The aim is to find the thickness of a film with (11-20) faces that brings the band gap of GeTe (R3m) to 0.882 eV with a tolerance of 0.001 eV. Calculations are carried out at the HSE06@PBE level in GPAW 26.7.0. All structures had been optimised with PBEsol before the present calculations. No settings other than 6.2, 8.3, 10.4 and 12.5 Å were included in the calculations.

At 8.3 Å, the first run returns 0.879 eV. The value is too low. Since one run alone does not show which way to proceed, a further run is made at 10.4 Å, which yields 0.882 eV. The target of 0.882 eV is reached at 10.4 Å, where the value is 0.882 eV. In total, two runs were needed.